I want the biaxial strain in the (0001) plane at which the minimum direct gap of SnS2 (CdI2 type) reaches 1.448 eV, within 0.020 eV. I calculate it with PBE+D3(BJ) in GPAW 26.7.0. I can only run the calculation at -1, -0.5, 0, +0.5 and +1 %.

First run, at 0 %: 1.720 eV. The result is too high. With only one point I do not know which way to move, so I run -1 %: 1.893 eV. The last two points, joined by a straight line, put the target near +1.57 %. Closest available: +1 %. It gives 1.454 eV. That is within the tolerance, so I stop here.